The task is to find the strain along [010] under uniaxial stress that brings the mean nearest-neighbour distance of ScAlGaInO6 (Cm) to 1.9372 Å, within 0.0007 Å. Each run uses PET-OMat-S in UPET. Only the settings -1.5, 0, +1.5 and +3 % are available for this search.

A first run at −1.5 % returns 1.9277 Å.

The current value is too low. It is known that stretching a crystal usually moves its atoms apart. This points the search to +1.5 %, and the run there gives 1.9371 Å.

With this result inside the tolerance, the search concludes after two runs.